Screening crystals that contain molybdenum for a target maximum zone-centre phonon frequency without LO shift

The aim is to find, among 12 crystals that contain molybdenum, one with a maximum zone-centre phonon frequency without LO shift of 260.3 cm⁻¹ within 20.0 cm⁻¹. Candidates are calculated one by one using PET-OMAD-S in UPET. The candidates and their volume per atom, as found in earlier calculations, are as follows.

| candidate | structure | volume per atom (Å³) |
|---|---|---|
| Ti2MoN3 | P-3m1 | 9.46 |
| Ta2NbMoC2 | P3m1 | 13.28 |
| WMoC | I-4m2 | 12.25 |
| HfNb2MoAs4 | Pmm2 | 17.24 |
| NbMo4 | R-3m | 16.19 |
| Ti2VMoSi4 | Pmmm | 13.81 |
| TaMo5 | P2/m | 15.67 |
| TaWMoN3 | P-6m2 | 10.22 |
| BaMoSe4 | I4_1/a | 30.45 |
| TiMo3N4 | P-6m2 | 9.70 |
| NbMo3SiC3 | Immm | 11.76 |
| W3MoO12 | R-3 | 13.74 |

For crystals that contain molybdenum, earlier calculations indicate that a lower maximum zone-centre phonon frequency without LO shift mostly accompanies a larger volume per atom. The candidates are ranked accordingly. The search starts with TiMo3N4. Its maximum zone-centre phonon frequency without LO shift comes out at 654.7 cm⁻¹. The result lies above the target. We therefore move to a larger volume per atom and try HfNb2MoAs4 (17.24 Å³), which gives 274.7 cm⁻¹. That matches the target within the tolerance, and the search stops.